Choice of strain along [100] under uniaxial stress to reach a specified volume per atom for Pd2GeSn (Pmn2_1)

This section determines, by r2SCAN calculations in VASP 6.6.1, the strain along [100] under uniaxial stress that brings the volume per atom of Pd2GeSn (Pmn2_1) to 17.737 Å³ with a tolerance of 0.006 Å³. The set of permitted settings is limited to -3, -2, -1 and 0 %, and any run must use one of these.

The search begins at -2 %, where the value is 17.724 Å³. It is known that stretching a crystal usually gives it more volume. With the present value too low, the search therefore moves to 0 %, which returns 17.791 Å³.

With the results at -2 % and 0 % on either side of the target, -1 % is chosen as a point in between, giving 17.756 Å³. The search ends without a match. Settings -2 % and -1 % are neighbours, and their results bracket the target of 17.737 Å³, yet both fall outside the tolerance. Of the two, -2 % comes closest, with 17.724 Å³, and linear interpolation puts the target at roughly -1.6 %.